Exercise: find the pressure for which the lattice parameter b of Mg3Zn2Be3S8 (C2/m) equals 3.3484 Å to within 0.0050 Å. We use MACE-MPA-0, as implemented in MACE. The allowed settings are 0, 2, 4 and 8 GPa, and no others.

At 0 GPa, the calculation gives 3.4548 Å. We have a value that is too high. It is known that pressure usually shortens the lattice parameters. That points the search toward 4 GPa. With 4 GPa we obtain 3.3971 Å. A linear estimate from the last two runs gives about 7.4 GPa. The nearest setting we can use is 8 GPa. There the value is 3.3479 Å. That is close enough to 3.3484 Å. No further run is needed.